A search over crystals of space group P4mm for a given maximum zone-centre phonon frequency without LO shift

Using PBE in VASP 6.6.1, the maximum zone-centre phonon frequency without LO shift of 11 crystals of space group P4mm is calculated one at a time until one comes to 141.8 cm⁻¹, within 20.0 cm⁻¹.

Here is the volume per atom of each candidate, as known from earlier calculations:

| candidate | volume per atom (Å³) |
|---|---|
| HfAlCu2 | 15.188 |
| Hf2Si2PI | 19.976 |
| Cs2Rb2BrCl3 | 35.905 |
| TiCoAuMo | 15.013 |
| TiAlIrRu | 14.221 |
| Hf2Sn2PI | 22.741 |
| TiTaAlRu | 16.122 |
| KNbO3 | 13.425 |
| Hf2Ge2PI | 20.566 |
| SrHfSb2Se2 | 26.211 |
| CaTiO3 | 12.751 |

Among crystals of space group P4mm, a larger volume per atom has mostly gone with a lower maximum zone-centre phonon frequency without LO shift in earlier results. That helped decide which candidate to try. Starting with Hf2Si2PI, the result was 318.3 cm⁻¹. That is too high, so the next candidate has a larger volume per atom: SrHfSb2Se2, with 26.211 Å³. It gave 171.8 cm⁻¹. Since the result is above the target, I moved to a larger volume per atom and took Cs2Rb2BrCl3 (35.905 Å³), which gave 128.9 cm⁻¹. Since that is close enough to 141.8 cm⁻¹, this crystal is the one the search was meant to find, and the search ends after three runs.